This entry seeks, among 10 crystals of space group P-43m, one with a Debye temperature of 644.1 K, within 20.0 K. The Debye temperature is calculated for one candidate at a time with r2SCAN in VASP. The table lists the mean nearest-neighbour distance for each candidate, known from earlier calculations.

```
candidate	mean nearest-neighbour distance (Å)
Si3GeC4	1.9019
Ag4Br3Cl	2.6367
In4PN3	2.2405
Al4P3N	2.1237
Ga3AlN4	1.9143
Si5Sn3	2.4744
Mg3CdTe4	2.8024
B4As3P	2.0180
Mg4TeSe3	2.6110
MgHg3Te4	2.8179
```

Earlier results for crystals of space group P-43m show that those with a larger mean nearest-neighbour distance mostly have a lower Debye temperature. This guides the choice among the candidates.

A first calculation, for Mg4TeSe3, yields 244.0 K.

Since the result falls short of the target, In4PN3 follows, its mean nearest-neighbour distance being smaller at 2.2405 Å. The result is 344.0 K.

The value is below the target. A candidate with a smaller mean nearest-neighbour distance, Si3GeC4 at 1.9019 Å, gives 1030.5 K.

From a linear estimate the target lies near a mean nearest-neighbour distance of 2.0925 Å. Among the candidates left, Al4P3N at 2.1237 Å is closest. It returns 633.8 K.

With this result, the crystal sought has been found, and the search stops after four runs.